A band gap of 5.6 eV, to within 0.2 eV, is the aim of a search among 14 crystals of space group Cc. Candidates are calculated one at a time with PBE0@PBE in GPAW 26.7.0. Relaxation of the structures had been carried out beforehand with PBE. The table below gives the mean atomic mass, which is known beforehand for each candidate.

\begin{tabular}{lr}
\hline
candidate & mean atomic mass (u) \\
\hline
Al3SbP2 & 44.1 \\
Si2GeN4 & 26.4 \\
In2Se3 & 93.3 \\
SiGeSnS6 & 45.8 \\
SiO2 & 20.0 \\
SnO2 & 50.2 \\
Ge2CSO & 41.1 \\
GeO2 & 34.9 \\
InHgAsS3 & 81.1 \\
HfSi2N4 & 41.5 \\
SiCO4 & 17.3 \\
Ga3As2P & 65.0 \\
Na3WN3 & 42.1 \\
AlGa2N3 & 34.7 \\
\hline
\end{tabular}

For crystals of space group Cc, a higher mean atomic mass has mostly been found together with a smaller band gap. The next candidate is chosen on this basis.

InHgAsS3 is calculated first and yields 2.1 eV. This is too low, so a crystal with a lower mean atomic mass is taken next: SiGeSnS6, with 45.8 u. It gives 3.4 eV. As the value is too low, Si2GeN4 is calculated next, its mean atomic mass being lower at 26.4 u. The result is 5.5 eV. The target value of 5.6 eV is reached with this crystal, after three runs in total.